Which of these 13 films with (111) faces reaches a surface energy of 0.627 J/m², to within 0.050 J/m²? To find out, we run PBEsol calculations in VASP 6.6.1, one crystal after another.

Here is the mean nearest-neighbour distance for each candidate, as found in earlier calculations.

| candidate | crystal structure | film | mean nearest-neighbour distance (Å) |
|---|---|---|---|
| CuAu3(111) | Cu3Au type | 6.9 Å | 2.75 |
| LaSn3(111) | Cu3Au type | 10.9 Å | 3.21 |
| InAg3(111) | Cu3Au type | 7.2 Å | 2.90 |
| Cu(111) | fcc | 16.5 Å | 2.51 |
| NiAu3(111) | Cu3Au type | 4.6 Å | 2.65 |
| InPt3(111) | Cu3Au type | 4.6 Å | 2.74 |
| In2Pt(111) | antifluorite | 14.7 Å | 2.75 |
| Cs2TeI6(111) | Fm-3m | 13.4 Å | 3.16 |
| AgW3(111) | Cu3Au type | 6.9 Å | 2.73 |
| Ti2Ni(111) | antifluorite | 16.7 Å | 2.48 |
| LuIn3(111) | Cu3Au type | 5.2 Å | 3.02 |
| AuPd3(111) | Cu3Au type | 4.5 Å | 2.75 |
| TiPt3(111) | Cu3Au type | 9.0 Å | 2.63 |

For films with (111) faces, earlier calculations suggest that as mean nearest-neighbour distance rises, surface energy tends to fall. The choice of the next candidate follows this trend.

The first candidate is AgW3(111), and its surface energy comes out at 2.783 J/m².

That is too high, so we move to a crystal with a larger mean nearest-neighbour distance: LaSn3(111), at 3.21 Å. It gives 0.651 J/m².

Since the value is within the tolerance, this is the crystal the search was meant to find.